# Finding the thickness of a hydrogen-capped film with (110) faces at which SiGe (zinc blende) reaches a target ionisation energy

The task is to bring the ionisation energy of SiGe (zinc blende) to 4.963 eV, within 0.030 eV, by changing the thickness of a hydrogen-capped film with (110) faces. Each run is an HSE06 calculation in VASP. We did not relax the structures again. They had been relaxed with PBE before. We can only run the calculation at 4, 5.9, 7.9 and 9.9 Å. No other settings are available.

The first run, at 5.9 Å, gives 5.192 eV. This is too high. One run does not show which way to go, so we try 9.9 Å. It gives 4.974 eV. It is within the tolerance. So two runs were enough to reach the target.